## Selecting from crystals of space group Cm by mean nearest-neighbour distance

Which of 13 crystals of space group Cm has a mean nearest-neighbour distance of 1.503 Å, within 0.030 Å? We calculate the mean nearest-neighbour distance one candidate at a time with MACE-MPA-0 in MACE.

Each candidate's mean atomic mass is already available, as shown below.

| candidate | mean atomic mass (u) |
|---|---|
| Ir8Si7Ge | 113 |
| Ca2Mg4Bi3As | 88 |
| ScAlInN3 | 38 |
| Co2Pt5IrSi8 | 94 |
| GaAl3As4 | 56 |
| Na2LiC3N3O3 | 15 |
| MgAu2SiSe3S | 89 |
| Y2ZrHfO7 | 51 |
| Al4SbN3 | 34 |
| Ge2Sb2Se5 | 87 |
| In3AsPN | 77 |
| In2Ni3Sb2 | 93 |
| Mg6ZnCdO8 | 28 |

Since earlier results for crystals of space group Cm mostly pair a higher mean atomic mass with a larger mean nearest-neighbour distance, we choose candidates accordingly.

Ca2Mg4Bi3As comes first, and its mean nearest-neighbour distance is 2.896 Å.

The value is above the target. The next candidate should have a lower mean atomic mass. Na2LiC3N3O3 has 15 u, and it gives 1.495 Å.

This crystal is the one we were looking for, and the search ends here after two runs.